The aim is to find the biaxial strain in the (0001) plane at which the in-plane stress of Hf2Ta2NbC5 (R-3m) reaches 5.5 GPa, within 1.0 GPa. This is determined from PBE calculations in CP2K. No runs can be made at settings other than -2, -1, +1 and +2 %.

The first run, at -1 %, gives -6.3 GPa.
The value so far is too low. Since more stretching needs more tensile stress, the next setting is +2 %, which gives 11.4 GPa.
The last two runs define a straight line that meets the target at about +1.0 %. Running at the nearest available setting, +1 %, gives 5.9 GPa.
This meets the target within the tolerance. The search ends after three runs.